**Target density for Zn2BeSeS2 (P3m1): search over biaxial strain in the (0001) plane**

The aim is to find the biaxial strain in the (0001) plane at which the density of Zn2BeSeS2 (P3m1) reaches 4.04 g/cm³, within 0.01 g/cm³. This is determined by calculations with PBEsol in VASP 6.6.1. Runs can be performed at -1.5, 0, +1.5 and +3 %, and at no other setting.

The search starts at -1.5 %, with a result of 4.31 g/cm³.

It is known that stretching a crystal usually lowers its density. As the value was too high, the search moved to +1.5 %, and the result was 4.13 g/cm³.

A straight line through the last two runs reaches the target at about +3.0 %. The nearest available setting is +3 %, which gives 4.04 g/cm³.

This meets the target within the tolerance. In total, three runs were needed.